Among 12 crystals of three elements, I looked for one with a maximum zone-centre phonon frequency without LO shift of 215.50 cm⁻¹ (within 20.00 cm⁻¹), calculating candidates one by one with PET-OMat-S in UPET 0.3.1. The volume per atom of each candidate is known from earlier calculations and is listed below.

```
candidate  structure  volume per atom (Å³)
PbSnS2          R-3m                 26.00
GdGa2Fe         Cmmm                 19.21
SrNi2O6        P-31m                 12.57
HgZnTe2        P-4m2                 33.06
ZrCrN2           P-6                 10.94
CrWN          P4/nmm                 10.75
Zn2Ga2C3         R3m                 12.60
Ta6Si2Ge       P-62m                 16.73
In2Cu3Ag        P3m1                 17.43
ZrTiSi        P4/nmm                 17.69
Cd2TeS        P6_3mc                 31.04
HfW5N6          C2/m                 11.11
```

Among crystals of three elements, a larger volume per atom has generally gone together with a lower maximum zone-centre phonon frequency without LO shift in earlier results. The selection here is guided accordingly.

1. The calculation for Zn2Ga2C3, the first candidate, gives 576.81 cm⁻¹.
2. Since the result is above the target, I chose a crystal with a larger volume per atom, namely PbSnS2 (26.00 Å³), which gave 220.00 cm⁻¹.

With this result, the crystal sought has been found, after two runs.